### Which of the crystals of space group Ccce has the wanted lattice parameter c

The aim is to find, among 9 crystals of space group Ccce, one whose lattice parameter c comes to 5.551 Å, within 0.030 Å. I ran r2SCAN in VASP for one candidate at a time.

The mean atomic mass of each candidate was already known. I list it below.

| candidate | mean atomic mass (u) |
|---|---|
| PtSi4 | 61.5 |
| AuGe4 | 97.5 |
| PtSn4 | 134.0 |
| In4Au | 131.2 |
| AuSb4 | 136.8 |
| PtPb4 | 204.8 |
| AgSn4 | 116.5 |
| Cd4Pt | 128.9 |
| PtGe4 | 97.1 |

In my earlier results for crystals of space group Ccce, those with a higher mean atomic mass mostly also have a larger lattice parameter c. I used this to guide the choice, but only within crystals of space group Ccce.

First I calculated AuGe4 and got 5.889 Å. Too high. I picked PtSi4 next, with a lower mean atomic mass of 61.5 u, and obtained 5.562 Å. With this result within the tolerance, the search is over after two runs, and this is the crystal I was after.